The aim is to find, among 10 crystals that contain oxygen, one with a maximum zone-centre phonon frequency without LO shift of 850.9 cm⁻¹, to within 20.0 cm⁻¹. Candidates are calculated one after another with MACE-MPA-0, using MACE. The table below collects the mean nearest-neighbour distance for every candidate, as found in earlier calculations.

<table>
<tr><th>candidate</th><th>structure</th><th>mean nearest-neighbour distance (Å)</th></tr>
<tr><td>AlBiTeO2</td><td>I4mm</td><td>2.27</td></tr>
<tr><td>ZrNbO4</td><td>P4/nbm</td><td>2.03</td></tr>
<tr><td>AgSnBO4</td><td>I-4</td><td>1.69</td></tr>
<tr><td>BaY2FeO6</td><td>R-3</td><td>2.13</td></tr>
<tr><td>CaCuSeO</td><td>Pmmm</td><td>2.32</td></tr>
<tr><td>ZrHfGeO6</td><td>P3m1</td><td>2.11</td></tr>
<tr><td>K2HfPbO4</td><td>P-3m1</td><td>2.31</td></tr>
<tr><td>BaSrZrTiO6</td><td>Pmmm</td><td>2.19</td></tr>
<tr><td>TiSiO4</td><td>Ima2</td><td>1.69</td></tr>
<tr><td>Hf2Al2O7</td><td>C2/m</td><td>1.82</td></tr>
</table>

To choose among the candidates, we use what earlier results show for crystals that contain oxygen: a larger mean nearest-neighbour distance mostly comes with a lower maximum zone-centre phonon frequency without LO shift.

The first candidate is K2HfPbO4, with a maximum zone-centre phonon frequency without LO shift of 418.1 cm⁻¹. That is below the target, so the next candidate has a smaller mean nearest-neighbour distance: Hf2Al2O7, at 1.82 Å. It gives 881.0 cm⁻¹. Since the value lies above the target, we take ZrNbO4, whose mean nearest-neighbour distance is larger at 2.03 Å. Its result is 600.3 cm⁻¹. Summary after three runs: the wanted crystal should have a mean nearest-neighbour distance somewhere between 1.82 Å and 2.03 Å, going by the results and the rule behind the search. The untried candidates all lie outside this range, so the search ends here. The closest value obtained was 881.0 cm⁻¹, for Hf2Al2O7.